Among 9 films with (11-20) faces, which has an ionisation energy of 4.672 eV, within 0.050 eV? We calculate the ionisation energy for one candidate after another with PBE in GPAW. The crystal structures were relaxed beforehand with PBEsol.

The table lists the band gap of every candidate, taken from earlier calculations.

```
candidate           crystal structure                    film  band gap (eV)
B2SbAs(11-20)                     R3m                   7.1 Å          0.322
CdHgSeS(11-20)                    R3m                   4.2 Å          1.714
Mg5Si5As8P2(11-20)                  –  10 Å, P at the surface          0.469
Sn2TeSe(11-20)                   R-3m                   4.3 Å          1.063
VGe2Sb(11-20)                     R3m                   3.6 Å          0.315
Ge2Sn(11-20)                     P3m1         8.5 Å, H-capped          0.826
Al2GaP3(11-20)                   P3m1                   5.8 Å          0.444
AlGaO3(11-20)                     R3c                   4.9 Å          2.008
RbTiPBr2(11-20)                 P-6m2                   8.4 Å          0.151
```

In earlier results for films with (11-20) faces, crystals with a larger band gap mostly have a higher ionisation energy. This rule, which applies to films with (11-20) faces, directs the search.

Start with B2SbAs(11-20). The result is 4.957 eV.

The result exceeds the target. We therefore choose RbTiPBr2(11-20), whose band gap is smaller (0.151 eV), and obtain 4.150 eV.

From the last two results, a linear estimate gives a band gap of roughly 0.262 eV. Among the candidates left, VGe2Sb(11-20) is nearest with 0.315 eV. The result is 4.690 eV.

The search therefore ends with this crystal.